Biaxial strain in the (010) plane as a control parameter for the volume per atom of Cu5Pd (C2/m)

This section describes a search for the biaxial strain in the (010) plane that brings the volume per atom of Cu5Pd (C2/m) to 12.928 Å³, with a tolerance of 0.020 Å³. All runs use PBE in GPAW. No setting other than -0.8, 0, +0.8 and +1.6 % can be used in a run.

At 0 %, a value of 12.717 Å³ is obtained in the first run. The next setting is +1.6 %, since the value so far is too low and stretching a crystal usually gives it more volume. The run with +1.6 % returns 12.941 Å³. With this result inside the tolerance, the search is complete after two runs.